Matching a set volume per atom within a group of crystals of space group I4_1md

Among 14 crystals of space group I4_1md, one with a volume per atom of 21.0 Å³ (tolerance 0.9 Å³) is sought. Each candidate is calculated in turn with PBEsol in VASP 6.6.1. The mean atomic mass, already known, is listed for each candidate:

| candidate | mean atomic mass (u) |
|---|---|
| BaInBi | 153.71 |
| GdAgSeO | 90.02 |
| SnSiO4 | 35.13 |
| TaCrO4 | 49.49 |
| MnCr2O4 | 31.85 |
| TiTaO4 | 48.80 |
| MoPbO4 | 61.19 |
| YAlGe | 62.84 |
| BaInAs | 109.02 |
| LaRhAs | 105.58 |
| LiVH4 | 10.32 |
| VGeO4 | 31.26 |
| GdAgSeS | 94.04 |
| Al2Se3 | 58.18 |

The choice is guided by earlier results for crystals of space group I4_1md: a higher mean atomic mass mostly means a larger volume per atom. The first run, for BaInAs, gives 31.2 Å³. Too high, hence YAlGe, with mean atomic mass 62.84 u, which is lower. It gives 20.4 Å³. So this crystal is the one sought.